The task is to find the strain along [0001] under uniaxial stress at which W5Mo2N7 (P-6m2) has a uniaxial stress of -10.182 GPa, to within 1.000 GPa. The calculations use r2SCAN in VASP. Our choice is restricted to -2, -1, +1 and +2 %, because these are the only settings at which a run can be done.

The first run, at +2 %, gives 9.727 GPa. The current value is too high, and since more stretching needs more tensile stress, we choose -1 % for the next run. It yields -5.179 GPa. From the last two runs, a straight line suggests -2.0 %. We take the nearest available setting, -2 %, and obtain -10.819 GPa. This matches the target of -10.182 GPa within the tolerance, so the search stops after three runs.